### Finding the share of Br replaced by Cl that gives BiBrO (P4/nmm) a chosen density

Calculations with PBE+D3(BJ) in ABINIT 10.8.3 are used to find the share of Br replaced by Cl at which the density of BiBrO (P4/nmm) comes to 7.92 g/cm³, within 0.02 g/cm³. The available runs cover 0, 25, 50, 75 and 100 % and nothing in between.

Starting from 75 %, the calculation gives 7.77 g/cm³. To see which way the value moves after a first result that is too low, we add a run at 25 % and obtain 7.93 g/cm³. This result falls inside the tolerance, and the search stops here.